Here the mean nearest-neighbour distance of ZnTe (zinc blende) should come out at 2.44 Å, within 0.02 Å. The unknown is the share of Te replaced by S. We search for it with PET-OMAD-S runs in UPET 0.3.1. Calculations can be run at 0, 25, 50, 75 and 100 %, and at no other setting.

At 75 %, the starting point, the value is 2.38 Å.

The result lies below the target, and one run gives no direction. So we also run at 100 %, which gives 2.32 Å.

A linear estimate from the last two points puts the target near 50 %. We run at 50 %, the closest setting on offer, and get 2.43 Å.

This meets the target of 2.44 Å. We stop here.

Here are all the runs from this section, listed in the order they were made.

```
share replaced (%),mean nearest-neighbour distance (Å)
75,2.38
100,2.32
50,2.43
```